### Tuning the density of Bi2TeSe (P3m1) through the strain along [1-100] under uniaxial stress

The question was which strain along [1-100] under uniaxial stress brings the density of Bi2TeSe (P3m1) to 8.07 g/cm³, give or take 0.01 g/cm³. I answered it with PET-MAD-S 1.6+D3(BJ) runs in UPET. The calculations can only be done at -4.5, -3, -1.5 and 0 %, so those are the values to pick from.

First I tried 0 %. The result was 8.04 g/cm³. So far the value is too low. Since stretching a crystal usually lowers its density, the next setting should be -3 %. It gives 8.10 g/cm³.

From the last two runs, a linear estimate gives roughly -1.5 %. So I ran -1.5 %, the nearest setting. That gave 8.07 g/cm³. This lies within the tolerance of the target. The search took three runs.